Finding the biaxial strain in the (0001) plane that gives Li2NbBiO6 (R-3) a set density

For Li2NbBiO6 (R-3), the biaxial strain in the (0001) plane that gives a density of 5.73 g/cm³, within 0.01 g/cm³, is sought with PBE calculations in VASP. Only the settings 0, +1.5, +3 and +4.5 % are available for runs.

A first calculation at 0 % yields 5.91 g/cm³. The current value is too high. As stretching a crystal usually lowers its density, the search steps to +1.5 % and obtains 5.81 g/cm³. On a straight line through the last two points, the target lies at about +2.7 %. A run at the nearest setting, +3 %, gives 5.73 g/cm³. This is within tolerance of the target, 5.73 g/cm³, and the search ends after three runs.